Among 12 films that contain niobium, I searched for the one whose density of states near the Fermi level is 0.37 states/eV per atom, with a tolerance of 0.02 states/eV per atom. I calculated the density of states near the Fermi level for each candidate in turn using PBE in Quantum ESPRESSO.

Earlier calculations give the mean nearest-neighbour distance for every candidate. I list them below.

\begin{tabular}{lrrr}
\hline
candidate & crystal structure & film & mean nearest-neighbour distance (Å) \\
\hline
NbSiC2(11-20) & P3m1 & 9.7 Å & 1.9177 \\
TiNbCN(110) & P4/mmm & 8.8 Å & 2.0915 \\
Nb3B2(100) & P4/mbm & 12.4 Å & 2.1794 \\
Ta2NbGe6(001) & C222 & 20.4 Å & 2.6392 \\
TaNbCN(11-20) & R3m & 7.9 Å & 2.0966 \\
TiTaNbC3(110) & I4mm & 6.7 Å & 2.1381 \\
NbAl2Ru3(10-10) & P-3m1 & 15.0 Å & 2.5965 \\
ZrTiNbN3(010) & Imm2 & 8.9 Å & 2.1437 \\
Nb6C5(110) & C2/m & 9.1 Å & 2.0922 \\
NbAlRu2(110) & P4/mmm & 6.6 Å & 2.6101 \\
Nb2AsP(010) & Imm2 & 5.2 Å & 2.5190 \\
TaNbRu2(110) & P4/mmm & 6.5 Å & 2.6647 \\
\hline
\end{tabular}

Among films that contain niobium, a larger mean nearest-neighbour distance mostly goes with a higher density of states near the Fermi level, according to earlier results. This helped me decide which candidate to try.

The search started with TaNbCN(11-20), whose density of states near the Fermi level turned out to be 0.40 states/eV per atom.

This was too high, so I chose a crystal with a smaller mean nearest-neighbour distance next: TiNbCN(110), whose mean nearest-neighbour distance is 2.0915 Å. It gave 0.41 states/eV per atom.

The result for TiNbCN(110) moved away from the target, against the rule of thumb, so the mean nearest-neighbour distance is clearly not all that matters. I continued the search anyway. To bring the result down, I went to NbSiC2(11-20), which has a smaller mean nearest-neighbour distance (1.9177 Å). Its result was 0.38 states/eV per atom.

This crystal is the one I was looking for, so the search ended there.